An ionisation energy of 6.343 eV, to within 0.100 eV, is wanted from among 12 films with (001) faces that contain fluorine. The ionisation energy is worked out in GPAW with PBEsol, one crystal at a time.

The mean nearest-neighbour distance of every candidate is already known from earlier calculations. The values are these.

\begin{tabular}{lrrr}
\hline
candidate & crystal structure & film & mean nearest-neighbour distance (Å) \\
\hline
NaAsClF5(001) & – & 8 Å, Cl at the surface & 1.89 \\
NaAsF6(001) & Fm-3m & 8.1 Å & 1.82 \\
SiGe2F(001) & – & 10 Å, H-capped, F at the surface & 2.05 \\
Ba2Cl3F(001) & – & 9 Å, F at the surface & 2.86 \\
SnF2(001) & P2\_12\_12\_1 & 12.3 Å & 2.07 \\
AgF(001) & rock salt & 4.9 Å & 2.45 \\
SnPbF4(001) & – & 8 Å, Sn at the surface & 2.27 \\
NaAsBrF5(001) & – & 8 Å, Br at the surface & 1.91 \\
CaZnF4(001) & I4\_1/a & 8.2 Å & 1.97 \\
NaBF4(001) & Cmcm & 13.7 Å & 1.56 \\
CdPbF4(001) & – & 8 Å, Cd at the surface & 2.26 \\
PbF2(001) & Pnma & 15.3 Å & 2.38 \\
\hline
\end{tabular}

In earlier results for films with (001) faces that contain fluorine, the ionisation energy was mostly lower where the mean nearest-neighbour distance was larger. This rule, limited to films with (001) faces that contain fluorine, informs the selection.

The first candidate is AgF(001), with an ionisation energy of 5.838 eV.

Since the value is too low, SnPbF4(001) is chosen for its smaller mean nearest-neighbour distance of 2.27 Å. Its result is 6.363 eV.

This is the crystal that was looked for, so the search ends here.